## Finding the biaxial strain in the (11-20) plane that gives Ga2SbP (R3m) the wanted density

Our question is this: which biaxial strain in the (11-20) plane brings the density of Ga2SbP (R3m) to 5.226 g/cm³, to within 0.010 g/cm³? To find out, we run calculations with PET-MAD-S 1.6 in UPET. For this question, the runs are limited to -3.6, -2.4, -1.2 and 0 %. Other settings cannot be computed here.

Our first run is at 0 %. It gives 4.969 g/cm³. Our result is too low, so we need to move the setting. We know that stretching a crystal usually lowers its density. That points us to −1.2 %, which gives 5.055 g/cm³. A straight line through the last two runs reaches the target at about −3.6 %. The nearest setting available is −3.6 %, and it gives 5.226 g/cm³. This falls within the tolerance, so the search is finished.

For an overview, the following table collects all the runs in the order they were carried out.

| strain (%) | density (g/cm³) |
|---|---|
| 0 | 4.969 |
| −1.2 | 5.055 |
| −3.6 | 5.226 |